Screening crystals that contain copper for a target band gap

Here we search 11 crystals that contain copper for a band gap of 1.692 eV, allowing 0.080 eV either way. Every calculation is an HSE06 run in VASP, made for one candidate before moving on.

We start from the following table, which gives the known mean atomic mass of each candidate.

| candidate | mean atomic mass (u) |
|---|---|
| BaLiCuO2 (P-4m2) | 48 |
| AlCuS2 (I-42d) | 39 |
| YCuS2 (R-3m) | 54 |
| BaLiCuO2 (Imma) | 48 |
| Cu2ZnSnS4 (I-4) | 55 |
| InCuTe2 (I-42d) | 108 |
| AlCuO2 (P6_3/mmc) | 31 |
| AlCuTe2 (P-4m2) | 86 |
| Cu2SiS3 (Cmc2_1) | 42 |
| Cu3P (ReO3 type) | 55 |
| Sr2Cu2SeOF2 (P4mm) | 54 |

Among crystals that contain copper, a higher mean atomic mass has mostly gone with a smaller band gap in earlier results, and this guides which candidate to try.

For the first candidate, InCuTe2, we obtain a band gap of 1.030 eV.

That is too low, so we turn to a crystal with a lower mean atomic mass: AlCuTe2, whose mean atomic mass is 86 u. It gives 1.648 eV.

This is the crystal that meets the target of 1.692 eV, and we stop after two runs.